We look for the share of Se replaced by S that gives CdSe (zinc blende) a longitudinal speed of sound of 3.87 km/s, within 0.03 km/s. Each run is a PBEsol calculation in VASP 6.6.1. Pick the setting from this list: 0, 25, 50, 75 and 100 %. Other values cannot be run.

First we calculate at 25 %. This gives 3.71 km/s. Too low. With only one run, the direction is unknown. So we try 75 % next and get 4.03 km/s. We draw a straight line through the last two results. It meets the target at about 50 %. We run at 50 %, the closest setting we have, and get 3.86 km/s. This lies within the tolerance. The search took three runs.